We search for the thickness of a film with (110) faces at which the band gap of NaCl (rock salt) reaches 4.30 eV within 0.01 eV, computing each run with WC in FLEUR MaX-R8.1. The structures come from a prior relaxation with PBE. The setup permits runs at 6, 10.1, 14.1 and 18.1 Å. No intermediate or further settings enter the calculation.

The first run, at 18.1 Å, gives 4.35 eV. An extreme setting opens the search, and its result exceeds the target. The remaining candidates therefore all lie on one side. The protocol now runs 14.1 Å and records 4.33 eV. We keep the direction and extend it to 6 Å. The result is 4.11 eV. We narrow the range between 6 Å and 14.1 Å with a run at 10.1 Å. It yields 4.30 eV. The value falls within the tolerance. We stop the search.